## Finding the biaxial strain in the (001) plane that gives NiIrSi2 (Pmn2_1) the wanted density

We want to find the biaxial strain in the (001) plane at which NiIrSi2 (Pmn2_1) has a density of 9.271 g/cm³, within 0.030 g/cm³. The runs are done with PBE in VASP 6.6.1. Keep in mind that calculations are available only at -3, -1.5, 0, +1.5 and +3 %, so the answer has to be one of these settings.

A first run at 0 % gives 9.418 g/cm³. So far the result is too high. Recall that stretching a crystal usually lowers its density. Following that, we try +1.5 % next and obtain 9.270 g/cm³. With 9.270 g/cm³ at +1.5 %, we are within the tolerance, so the search ends here. The exact target of 9.271 g/cm³ would lie at about +1.49 %, according to an interpolation between the runs.